To find the biaxial strain in the (001) plane at which the effective hole mass of Ge3SnTeSe3 (Pm) is 0.34 mₑ, within 0.01 mₑ, I ran a series of calculations with rev-vdW-DF2 in CP2K 2026.2. Runs are possible only at -1.2, 0, +1.2 and +2.4 %, so that is the set of settings to choose from.

The first run, at 0 %, gave 0.37 mₑ.
It was too high, and without a second point I had no idea which way to go, so I ran +1.2 % as well, giving 0.42 mₑ.
The last two runs, joined by a straight line, point to about -0.7 %. I ran the nearest setting available, -1.2 %, which came out at 0.34 mₑ.
Since this lies within the tolerance, the search was complete after three runs.